We search 11 crystals of two elements for a mean nearest-neighbour distance of 1.92 Å, within 0.05 Å, calculating one candidate at a time with PBEsol in VASP. Each candidate's mean atomic mass is known already. These values are listed below.

| candidate | structure | mean atomic mass (u) |
|---|---|---|
| In2Cd | C2/m | 114.0 |
| PtS | rock salt | 113.6 |
| Ta2O5 | Cmmm | 63.1 |
| CaPb | P4/mmm | 123.6 |
| Al2S3 | R3 | 30.0 |
| In4Ag3 | Amm2 | 111.8 |
| Ni3Au | Cu3Au type | 93.3 |
| VN | wurtzite | 32.5 |
| Ni2Si | P-62m | 48.5 |
| NbSe2 | I4_1/amd | 83.6 |
| CoB4 | Pnnm | 20.4 |

Within crystals of two elements, those with a higher mean atomic mass have in earlier results mostly shown a larger mean nearest-neighbour distance, so the mean atomic mass serves as a guide when choosing among the candidates.

The first candidate is PtS, whose mean nearest-neighbour distance comes out at 2.49 Å.

That is too high, so the next candidate should have a lower mean atomic mass: Ta2O5, with 63.1 u, which gives 1.94 Å.

The search is thus finished after two runs, since this crystal is the one we set out to find.